The aim is to find which of 9 crystals that contain cadmium has a formation energy of -2.55 eV/atom, within 0.08 eV/atom. The formation energy is calculated with LDA in GPAW, one candidate at a time. From earlier calculations, the candidates have the following mean nearest-neighbour distances.

```
candidate	mean nearest-neighbour distance (Å)
Cd2AgSn (F-43m)	2.985
Zn2CdSe3 (P3m1)	2.434
In2CdSe4 (I-4)	2.580
CdTiO3 (R-3)	1.932
MgCdPb2P4 (I-4)	2.529
Mg3Cd4HgSe8 (Pm)	2.565
BaCdAsF (P4/nmm)	2.668
CdSiBi2 (P3m1)	2.694
CdCuO2 (P4/mmm)	2.029
```

In crystals that contain cadmium, earlier results link a larger mean nearest-neighbour distance mostly to a higher formation energy. This trend guides which candidate comes next. First, Cd2AgSn is calculated: 0.14 eV/atom. To lower the result, CdCuO2 is chosen for its smaller mean nearest-neighbour distance of 2.029 Å. It gives -0.89 eV/atom. Since the value exceeds the target, CdTiO3 follows, with a smaller mean nearest-neighbour distance (1.932 Å) and a result of -2.58 eV/atom. This lies within tolerance, so this crystal is the one sought.